The task is to find, among 8 crystals that contain strontium, a crystal whose mean nearest-neighbour distance is 2.48 Å to within 0.03 Å. The mean nearest-neighbour distance is computed with PBE in GPAW 26.7.0, one crystal after another.

For each candidate we already have the mean atomic mass, which is shown here.

```
candidate	structure	mean atomic mass (u)
SrAl3Ga	Cccm	48
SrCaFe4As4	Cmmm	65
Sr2LuIn	Heusler	116
SrSnO2	R3m	60
BaSrAlGa7	Cm	74
BaSrTiRuO6	P4mm	47
SrZn2Ga2	P4/nmm	72
Sr2MnCoO5	P4/mmm	41
```

For crystals that contain strontium, earlier results suggest a simple rule: a higher mean atomic mass usually means a larger mean nearest-neighbour distance. We let this rule steer the search. For Sr2LuIn, the first crystal we calculate, the mean nearest-neighbour distance is 3.60 Å. The value exceeds the target, so SrCaFe4As4, with a lower mean atomic mass of 65 u, comes next and gives 2.50 Å. We have found the crystal we were looking for, after two runs.